## FeGe (P6/mmm): determination of the share of Ge replaced by Pb that yields a specified mean nearest-neighbour distance

The target is a mean nearest-neighbour distance of 2.51 Å ± 0.01 Å for FeGe (P6/mmm). The share of Ge replaced by Pb is varied, and each setting is evaluated with PBEsol in VASP. Only the settings 0, 33.3, 66.7 and 100 % can be used for the runs.

The first run, at 33.3 %, gave 2.47 Å. As the result lies below the target and the trend is not yet known, a second point was calculated at 100 %, with the result 2.72 Å.

With the target between the values at 33.3 % and 100 %, an intermediate setting of 66.7 % was chosen. This yielded 2.53 Å. No setting meets the target. The target of 2.51 Å lies between the results for the neighbouring settings 33.3 % and 66.7 %, but neither is within the tolerance. The closest result, 2.53 Å, was obtained with 66.7 %. Linear interpolation between the two results reaches the target at about 56 %.